## Finding the biaxial strain in the (110) plane at which KCl (rock salt) reaches a target volume per atom

This section seeks the biaxial strain in the (110) plane that brings the volume per atom of KCl (rock salt) to 31.2 Å³, within 0.1 Å³. The calculations are done with AM05 in VASP. Within this work, runs are possible at -2, -1, 0, +1 and +2 % and at no other settings.

At 0 %, the first run yields 32.0 Å³.
It is known that stretching a crystal usually gives it more volume. With the present value too high, the next run therefore uses −1 %, which yields 31.6 Å³.
A straight line through the last two runs reaches the target at about −2.0 %. The nearest available setting is −2 %, and it gives 31.2 Å³.
With this value inside the tolerance, the search is complete after three runs.